What we want is the biaxial strain in the (0001) plane at which Ba2TlPCl2 (P-6m2) has a volume per atom of 36.5 Å³, give or take 0.1 Å³. To find it, we run r2SCAN calculations in GPAW. Our options for the calculation are 0, +1.5, +3 and +4.5 %. Any answer has to be one of these.

At 0 %, the first calculation comes out at 35.1 Å³. With the value too low, and given that stretching a crystal usually gives it more volume, the next setting to try is +1.5 %. It gives 35.8 Å³. A straight line through the last two runs hits the target at about +3.0 %. The nearest available setting is +3 %, and there we get 36.5 Å³. Close enough to 36.5 Å³, and the search ends after three runs.